Task: find the shear strain between [001] and [110] at which the Fermi velocity of NiSi2 (fluorite) reaches 6.494 ×10⁵ m/s, within 0.020 ×10⁵ m/s. Each trial is a PBEsol calculation in GPAW. You may choose from 0, +1.8, +3.6 and +5.4 %, and no other settings are possible.

At 0 %, the first run gives 6.606 ×10⁵ m/s. Since the starting setting was an extreme one and its result came out too high, the search can only move in one direction. Trying +3.6 % gives 6.332 ×10⁵ m/s. Taking a straight line through the last two points, the target falls at about +1.5 %. Running at the nearest setting, +1.8 %, gives 6.484 ×10⁵ m/s. Since this is within the tolerance, no further runs are needed. In total the search took three runs.